To find the strain along [0001] under uniaxial stress that brings the mean nearest-neighbour distance of Si2GeSn (P3m1) to 2.493 Å within 0.001 Å, runs with MACE-MPA-0 in MACE 0.3.16 are made at several settings. Runs could be performed at 0, +0.5, +1 and +1.5 % and at no other settings.

The search begins at +0.5 %, which gives 2.496 Å. Here the value was too high, and stretching a crystal usually moves its atoms apart. The next setting chosen on that basis was 0 %, giving 2.493 Å. That result is within the tolerance, and no further runs were needed.